Finding the biaxial strain in the (001) plane that gives Ba2NbRuO6 (P4/mmm) a chosen density

For Ba2NbRuO6 (P4/mmm), the aim is a density of 6.61 g/cm³, within 0.02 g/cm³. The biaxial strain in the (001) plane is varied, and each setting is calculated with SevenNet-l3i5 in SevenNet 0.13.0. The accessible settings are limited to 0, +1, +2 and +3 %.

The first setting tried is +3 %. It gives 6.49 g/cm³.

So far the value is too low. The relevant fact is that stretching a crystal usually lowers its density. Accordingly, +2 % is tried next. Its result is 6.58 g/cm³.

The value moved toward the target but did not reach it. A run further along, at 0 %, gives 6.75 g/cm³.

Since the target falls between the values at 0 % and +2 %, the next setting is +1 %. The result is 6.67 g/cm³.

The settings +1 % and +2 % are neighbours, and their results enclose the target of 6.61 g/cm³. Both fall outside the tolerance. Of the two, +2 % is closer, with 6.58 g/cm³. The target would be reached at about +1.7 % on a straight line between them.